At which pressure does In4I2BrCl (Cm) reach a lattice parameter b of 4.48 Å, within 0.01 Å? Runs with PBEsol in the unnamed plane-wave code answer this. The grid of settings is fixed at 0, 0.5, 1 and 1.5 GPa, so every run has to use one of these.

At 0 GPa the result is 4.54 Å. Current result: too high. Because pressure usually shortens the lattice parameters, 0.5 GPa is the setting to try next. The run gives 4.51 Å. Drawing a line through the last two results gives about 1.00 GPa. At 1 GPa the result is 4.48 Å. The target is met within tolerance after three runs. No further runs.

The table below lists every run from this entry in order of execution.

| pressure (GPa) | b (Å) |
|---|---|
| 0 | 4.54 |
| 0.5 | 4.51 |
| 1 | 4.48 |